# InSb (zinc blende): the lattice parameter a as a function of the pressure

For InSb (zinc blende), the lattice parameter a is to be brought to 6.288 Å, within 0.010 Å, by varying the pressure. Calculations with PBEsol in VASP 6.6.1 supply the values. Results can be obtained at 0, 2, 4, 6 and 8 GPa, but not at intermediate settings.

Run one is made at 0 GPa and gives 6.522 Å.

It is established that pressure usually shortens the lattice parameters. With the value so far too high, the search continues at 4 GPa. The result is 6.353 Å.

A linear estimate from the last two results puts the target near 5.5 GPa. The closest setting available, 6 GPa, gives 6.289 Å.

The search ends here, after three runs. The result is within the tolerance.